The task is to find, among 14 crystals that contain silicon, one with a minimum direct gap of 3.018 eV to within 0.200 eV. Candidates are calculated one by one with r2SCAN in VASP.

The following table gives, for each candidate, the mean nearest-neighbour distance as found in earlier calculations.

```
candidate                  mean nearest-neighbour distance (Å)
ZnSiP2 (P-4m2)                                           2.291
MnSiN2 (Pna2_1)                                          1.828
SiGe (Ama2)                                              2.378
Si5Ge7 (C2)                                              2.411
SiO2 (I4/mmm)                                            1.603
SiSb12O20 (I23)                                          1.943
SiGeSnS6 (Cc)                                            2.195
SiO2 (Cc)                                                1.608
Zr2SiGeO8 (C2/m)                                         1.870
Si5Sn (I-4m2)                                            2.408
BaSiO3 (cubic perovskite)                                2.053
Si5GeN8 (R-3m)                                           1.814
SiGeSnO6 (P2)                                            1.686
Hf3Si5C8 (P-4)                                           1.952
```

The choice is guided by earlier results for crystals that contain silicon, in which a larger mean nearest-neighbour distance is mostly accompanied by a smaller minimum direct gap.

For ZnSiP2, the first candidate, the minimum direct gap comes out at 1.013 eV. The result falls short of the target. The next candidate is therefore Hf3Si5C8, whose mean nearest-neighbour distance is smaller at 1.952 Å, and it yields 0.803 eV. Hf3Si5C8 does not follow the expected tendency: its result moves away from the target, so factors other than the mean nearest-neighbour distance play a part. With the result below the target, SiO2 (I4/mmm) follows, having a mean nearest-neighbour distance of 1.603 Å, which is smaller. Its result is 6.073 eV. The straight line through the two most recent results meets the target at a mean nearest-neighbour distance of about 1.805 Å. Nearest of the rest is Si5GeN8, at 1.814 Å, with a result of 3.030 eV. This crystal meets the target within the tolerance and is the one sought, found after four runs.